**Band gap as a selection criterion for crystals that contain zirconium**

Among 9 crystals that contain zirconium we look for a crystal whose band gap is 2.182 eV to within 0.100 eV. Each candidate is calculated separately with PBE, using CP2K. The structures were not relaxed with the method used here but were obtained earlier with LDA. The following table gives the known mean atomic mass of every candidate.

| candidate | structure | mean atomic mass (u) |
|---|---|---|
| ZrNb4N5 | I4/mmm | 53.29 |
| ZrWN2 | Pmm2 | 75.77 |
| Sr2ZrHfS4O2 | C2/m | 60.52 |
| Zr2HfTiO8 | P1 | 44.73 |
| ZrGeO4 | P2_1 | 37.98 |
| ZrTiO4 | P2_1 | 33.85 |
| BaSrZrTiO6 | Pmmm | 46.00 |
| ZrCr4N5 | I4/mmm | 36.92 |
| ZrRu2MoN2 | P4mm | 69.55 |

For crystals that contain zirconium, earlier results suggest that a higher mean atomic mass usually comes with a smaller band gap, so the choice follows that trend. The first candidate is Zr2HfTiO8. Its band gap comes out as 2.952 eV. A candidate with a higher mean atomic mass should bring the value down. The next one is ZrNb4N5, whose mean atomic mass is 53.29 u, and it gives 0.000 eV. From a linear estimate, the target corresponds to a mean atomic mass of roughly 46.96 u. We therefore calculate BaSrZrTiO6, whose mean atomic mass of 46.00 u is nearest to this, and obtain 2.322 eV. The search ends here without a result. According to the results so far and the rule that guided the search, the mean atomic mass of the wanted crystal should lie in the interval from 46.00 u to 53.29 u. No untried candidate has a mean atomic mass in that interval. The closest value, 2.322 eV, belongs to BaSrZrTiO6.